The question addressed was at what biaxial strain in the (001) plane the density of CoSe (NiAs type) would be 7.71 g/cm³, with a tolerance of 0.02 g/cm³. It was answered by a series of MACE-MPA-0 calculations in MACE. Runs were possible only at the following settings: -2, -1, 0, +1 and +2 %.

A first calculation was carried out at 0 % and gave 7.63 g/cm³.
The current value was too low, and because stretching a crystal usually lowers its density, the search turned to the side this implied. At -1 % the result was 7.71 g/cm³.
This value satisfied the tolerance set for the target, and the search finished after two runs in total.